My aim was to find a crystal among 14 films that contain phosphorus with a minimum direct gap of 1.04 eV, allowing a deviation of 0.09 eV. Each candidate was calculated separately with PBEsol in Quantum ESPRESSO 7.5. For each candidate, the mean nearest-neighbour distance is known from earlier calculations, as shown in the following table.

<table>
<tr><th>candidate</th><th>crystal structure</th><th>film</th><th>mean nearest-neighbour distance (Å)</th></tr>
<tr><td>CaCd2P2(11-20)</td><td>P-3m1</td><td>6.4 Å</td><td>2.636</td></tr>
<tr><td>AlGa3As3P(11-20)</td><td>R3m</td><td>4.0 Å</td><td>2.361</td></tr>
<tr><td>Cd2P3I(001)</td><td>C2/c</td><td>7.4 Å</td><td>2.459</td></tr>
<tr><td>Ga3As2P(100)</td><td>Imm2</td><td>4.0 Å</td><td>2.337</td></tr>
<tr><td>Al2AsP(110)</td><td>Pmn2_1</td><td>3.4 Å</td><td>2.325</td></tr>
<tr><td>GaTlAsP(11-20)</td><td>P3m1</td><td>6.1 Å</td><td>2.444</td></tr>
<tr><td>Al6SbAs3P2(10-10)</td><td>P31m</td><td>12.0 Å</td><td>2.398</td></tr>
<tr><td>AlPS4(100)</td><td>I-4</td><td>5.5 Å</td><td>2.086</td></tr>
<tr><td>GaInP2(11-20)</td><td>P3m1</td><td>6.0 Å</td><td>2.380</td></tr>
<tr><td>In3As2P(11-20)</td><td>P3m1</td><td>4.3 Å</td><td>2.541</td></tr>
<tr><td>InBP2(11-20)</td><td>R3m</td><td>3.6 Å</td><td>2.036</td></tr>
<tr><td>CaLiP(10-10)</td><td>P-62m</td><td>18.0 Å</td><td>2.696</td></tr>
<tr><td>Al2B2PN3(010)</td><td>Cm</td><td>6.7 Å</td><td>1.599</td></tr>
<tr><td>Al2GaP2N(11-20)</td><td>P3m1</td><td>3.6 Å</td><td>2.072</td></tr>
</table>

For films that contain phosphorus, earlier results suggest that the minimum direct gap is mostly smaller when the mean nearest-neighbour distance is larger. I used this rule to pick candidates.

My first calculation was for Al2GaP2N(11-20), with a result of 1.81 eV. Since the result was above the target, I moved to a larger mean nearest-neighbour distance and tried GaInP2(11-20) (2.380 Å), which gave 1.35 eV. I drew a straight line through my last two results, which reaches the target at a mean nearest-neighbour distance of roughly 2.588 Å. I therefore chose In3As2P(11-20), whose mean nearest-neighbour distance is 2.541 Å, and got 1.65 eV. Against my expectation, In3As2P(11-20) moved the result away from the target. So other things besides the mean nearest-neighbour distance must play a role, and I carried on. To bring the result down, I went to CaLiP(10-10), which has a larger mean nearest-neighbour distance (2.696 Å). Its result was 1.02 eV. I took this crystal as the answer, having made four runs.